We look for the strain along [0001] under uniaxial stress that brings the minimum direct gap of Al5In3N8 (P3m1) to 0.99 eV, to within 0.03 eV, with GLLB-SC calculations run in GPAW 26.7.0. Structures were relaxed beforehand with PBEsol. No setting other than 0, +1.5, +3 and +4.5 % can be run.

Starting point: +3 %, giving 0.93 eV. Since one run cannot tell which way raises the value, the next run is at 0 %, giving 1.20 eV. Since the runs at 0 % and +3 % bracket the target, we try +1.5 % in between and get 1.08 eV. Result: no suitable setting. The target 0.99 eV falls between the results of the adjacent settings +1.5 % and +3 %, both outside the tolerance. Best is +3 %, with 0.93 eV, and a linear estimate gives about +2.4 %.